The aim of this search is to find the pressure at which the density of CdCu2SnO4 (P-3m1) reaches 6.78 g/cm³, within 0.05 g/cm³. Each run is a MACE-MPA-0 calculation in MACE. Calculations are possible at 0, 5, 10, 15 and 20 GPa. Settings in between these values are not covered.

The starting point is 0 GPa, and the result there is 5.85 g/cm³. The next setting follows from the fact that pressure raises the density. Since the value so far is too low, the run is made at 10 GPa, and the result is 6.38 g/cm³. The last step helped without going far enough, so the search goes on to 20 GPa. There the result is 6.80 g/cm³. This result is within the tolerance, so the search ends here. From an interpolation between the calculated runs, the value of exactly 6.78 g/cm³ corresponds to about 19.52 GPa.